**Finding the shear strain between [11-20] and [1-100] that gives Hf2VSnSe8 (P-3m1) a chosen mean nearest-neighbour distance**

We seek the shear strain between [11-20] and [1-100] at which Hf2VSnSe8 (P-3m1) has a mean nearest-neighbour distance of 2.621 Å, within 0.001 Å. The calculations use PBE+D3(BJ) in VASP. The search is limited to the settings 0, +1.5, +3 and +4.5 %.

The first run is at 0 %. It gives 2.639 Å. An extreme setting was tried first. The value there is too high. Only one direction is left open. Setting +3 % is run next. It yields 2.627 Å.

A straight line through the last two runs reaches the target at about +4.5 %. The nearest available setting is +4.5 %. It gives 2.620 Å. That lies within the tolerance. The search took three runs.